# Effective hole mass of WMoSeS3 (Cm) as a function of biaxial strain in the (100) plane

For WMoSeS3 (Cm), the biaxial strain in the (100) plane is varied until the calculated effective hole mass equals 0.75 mₑ within 0.01 mₑ. All runs use r2SCAN+rVV10 in VASP 6.6.1. The geometries were taken from an earlier relaxation with r2SCAN+D3(BJ). Calculations are available only at the following settings: -0.75, 0, +0.75 and +1.5 %.

A first calculation at -0.75 % yields 0.79 mₑ.

The first run used the setting at one end of the available range, and its result was too high. Only settings on one side therefore remain, and the next run uses 0 %. It gives 0.75 mₑ. This meets the tolerance, and the search is complete after two runs.